Find, among 11 crystals of space group P4/mmm, one with a density of 4.6 g/cm³ within 0.5 g/cm³. Each candidate is calculated in turn with LDA in SIESTA 5.4.2.

The candidates, with their known mean atomic mass:

\begin{tabular}{lr}
\hline
candidate & mean atomic mass (u) \\
\hline
MnSn2 & 97 \\
Sc2ZnSi & 46 \\
Pt3Ru & 172 \\
Sr2ZrSnO6 & 48 \\
RbNaPb2Br6 & 100 \\
ZrNbO4 & 41 \\
Al2CuRu & 55 \\
LiAu2N & 104 \\
TaCo2Ir & 123 \\
BaHf2SnO6 & 71 \\
Sn4Te2SeS & 105 \\
\hline
\end{tabular}

For crystals of space group P4/mmm, earlier results show that those with a higher mean atomic mass mostly have a higher density, so the choice follows mean atomic mass. Candidate 1 is Sn4Te2SeS, which gives 6.2 g/cm³. To bring the value down, we choose a lower mean atomic mass. MnSn2 has 97 u and gives 7.7 g/cm³. The value for MnSn2 is further off than before, against the rule of thumb. Mean atomic mass is not all that matters, and the search continues. Since the value is too high, BaHf2SnO6 follows, its mean atomic mass being lower at 71 u. It yields 8.6 g/cm³. The result for BaHf2SnO6 moved away from the target, against the rule of thumb, so mean atomic mass is not all that counts. The search goes on. To bring the value down, we choose a lower mean atomic mass. Sc2ZnSi has 46 u and gives 4.5 g/cm³. Its value matches 4.6 g/cm³ within the tolerance, so this is the crystal looked for.